### Determination of the biaxial strain in the (0001) plane yielding a specified volume per atom for TaMo3S8 (P-6m2)

For TaMo3S8 (P-6m2), the biaxial strain in the (0001) plane that brings the volume per atom to 18.124 Å³ within 0.020 Å³ was sought through calculations with r2SCAN+D3(BJ) in the unnamed code. Only the values -1.5, -1, -0.5 and 0 % can be sampled in the calculations.

A first run was made at -1.5 % and gave 17.812 Å³.

The result up to this point was too low. This, together with the fact that stretching a crystal usually gives it more volume, led to -1 % being calculated next, and 17.962 Å³ was obtained.

A linear estimate from the last two runs places the target near -0.46 %. The run was made at -0.5 %, the closest setting available, and gave 18.115 Å³.

This result is within the tolerance, so the search was concluded.